### Locating a desired longitudinal speed of sound among crystals that contain hafnium

Which of 11 crystals that contain hafnium comes to a longitudinal speed of sound of 5.0 km/s, within 0.1 km/s? Calculations with SevenNet-l3i5 in SevenNet, made one candidate at a time, answer this.

Earlier calculations give the volume per atom for every candidate, as shown below.

\begin{tabular}{lr}
\hline
candidate & volume per atom (Å³) \\
\hline
K4ZrHfF12 (C2) & 15.118 \\
Hf2TiNbO8 (Cmm2) & 12.163 \\
HfNbO4 (I4\_1md) & 12.570 \\
Hf2NiPtSi4 (Pm) & 16.301 \\
Zr2HfN3 (C2/m) & 12.082 \\
Hf2Co4SiGe3 (Amm2) & 14.307 \\
HfZn4SnO8 (P2/m) & 12.105 \\
HfNbCN (P3m1) & 11.740 \\
ZrHf3Zn4O12 (R3) & 11.964 \\
HfNbO4 (I-4m2) & 13.982 \\
HfTa2Ge6 (C222) & 16.887 \\
\hline
\end{tabular}

Earlier results show a tendency among crystals that contain hafnium: a larger volume per atom mostly goes with a lower longitudinal speed of sound. This served as a guide for the choice. A first calculation for HfNbCN gave 6.7 km/s. As the result was above the target, the next candidate needed a larger volume per atom. Hf2Co4SiGe3, with 14.307 Å³, gave 4.7 km/s. From the last two results, a linear estimate pointed to a volume per atom of about 13.922 Å³. Among the remaining candidates, HfNbO4 (I-4m2) was closest, with 13.982 Å³, and its result was 5.7 km/s. I found no crystal that meets the target of 5.0 km/s. Judging by the values obtained and by the rule used to choose candidates, the sought crystal would have a volume per atom from 13.982 Å³ to 14.307 Å³. None of the candidates not yet computed lies in this interval. Of those computed, Hf2Co4SiGe3 came closest, with 4.7 km/s.